Consider CdSe (wurtzite). Calculations with r2SCAN in VASP are used to find the biaxial strain in the (0001) plane at which its mean nearest-neighbour distance equals 2.6679 Å, to within 0.0020 Å. Only the settings -2.4, -1.2, 0, +1.2 and +2.4 % are open to calculation, so the search proceeds over this list alone.

Starting at -1.2 %, we find 2.6448 Å. At this stage the value is too low. It is known that stretching a crystal usually moves its atoms apart, and so the setting +1.2 % should bring the value closer to the target. The run gives 2.6688 Å. The result lies within the tolerance, and the search for 2.6679 Å is complete after two runs. By interpolation between the runs, the exact target of 2.6679 Å corresponds to about +1.11 %.